**Searching crystals of space group Cm for a target Young's modulus**

To find a crystal with a Young's modulus of 52.4 GPa within 4.0 GPa among 8 crystals of space group Cm, candidates are calculated one after another with SevenNet-0 in SevenNet.

Values of the formation energy, known from earlier calculations, are given for each candidate in the table below.

| candidate | formation energy (eV/atom) |
|---|---|
| MgZnSe2 | −0.975 |
| CoNi2RuSi8 | −0.424 |
| Sc2TiSiO7 | −3.267 |
| Al2CuPt | −0.643 |
| Ge11Sn | 0.015 |
| Al3InSn2O8 | −2.161 |
| FeCoNi2Si8 | −0.427 |
| Y2Sc3InN6 | −1.498 |

For crystals of space group Cm, earlier results link a higher formation energy with a lower Young's modulus in most cases, which indicates where to look next.

First, Ge11Sn is calculated, giving a Young's modulus of 27.7 GPa. With the result below the target, the search moves to a lower formation energy and takes CoNi2RuSi8 (−0.424 eV/atom), which gives 38.2 GPa. The last two results, taken along a straight line, suggest a formation energy of roughly −1.018 eV/atom. Among the candidates left, MgZnSe2 with −0.975 eV/atom is the closest match and gives 51.8 GPa. This is the crystal sought, and the search ends.